## Finding a crystal with the right elastic constant C44 among crystals of four elements

Our goal is to find, among 11 crystals of four elements, a crystal with an elastic constant C44 of 152 GPa, to within 6 GPa. The elastic constant C44 is calculated with PET-OMat-S in UPET, one candidate at a time.

The table below lists the volume per atom for each candidate, taken from earlier calculations.

```
candidate    structure  volume per atom (Å³)
TiTaAlMo         F-43m                16.499
MnFeNi9Pt         P3m1                11.509
Zr2HfCN2         P-3m1                12.334
Zr3Al2W3C4       P-3m1                13.958
SrCaCo2O4       P4/mmm                13.123
CdSnSbN           P3m1                25.651
LiAl2HgPd4        R-3m                15.380
Hf3V2CN4           R3m                10.770
Sc2AlInN4         R-3m                11.133
CdSnTeSe          P3m1                35.485
Mg2Cd2HgTe5       P3m1                35.738
```

Earlier results give a useful rule for crystals of four elements: where the volume per atom is larger, the elastic constant C44 is mostly lower. We let this guide the choice. First up is LiAl2HgPd4, with an elastic constant C44 of 39 GPa. As the result falls short of the target, Hf3V2CN4, with a smaller volume per atom of 10.770 Å³, is calculated next and gives 155 GPa. This is the one, so we stop the search here.